# Control of the minimum direct gap of MgF2 (rutile) by biaxial strain in the (001) plane

The target is a minimum direct gap of 7.072 eV ± 0.010 eV for MgF2 (rutile). The required biaxial strain in the (001) plane is found from LDA runs in FLEUR. Before these calculations, each structure was relaxed with r2SCAN. Calculations are available only at -3, -2, -1 and 0 %.

At 0 %, the result is 6.859 eV.

The opening run at an extreme setting came out too low, which leaves settings on one side only. At −2 %, the value is 7.002 eV.

The linear estimate is about −3.0 %. Its nearest available setting, −3 %, returns 7.069 eV.

This is within tolerance of the target, and no further runs are needed.